We seek the strain along [0001] under uniaxial stress at which the density of Cu (hcp) equals 9.441 g/cm³ to within 0.010 g/cm³. The calculations use SCAN as implemented in VASP. Runs are limited to -1.6, -0.8, 0, +0.8 and +1.6 %, and no intermediate settings are available.

At 0 %, the starting point, the result is 9.389 g/cm³.

So far the value is too low. It is known that stretching a crystal usually lowers its density. The search therefore moves to -1.6 %, which gives 9.438 g/cm³.

This lies within the tolerance, and the search is complete after two runs in total.